We want to find the strain along [0001] under uniaxial stress at which Mg6ZnO7 (R-3m) has a transverse strain of -0.339 %, to within 0.040 %. The calculations are done with rigid-ion Morse in LAMMPS 22 Jul 2025. Each run must use one of the settings -1.6, -0.8, +0.8 and +1.6 %. Other settings are not available.

At -0.8 %, the first calculation gives 0.196 %.

Known from physics: a crystal that is stretched in one direction usually shrinks across it. With the current value too high, the search moves to +0.8 % and obtains -0.188 %.

From a linear estimate through the two most recent runs, the target should lie at about +1.43 %. The next run is at +1.6 %, the nearest available setting, and gives -0.365 %.

That is close enough to the target, and no further run is needed.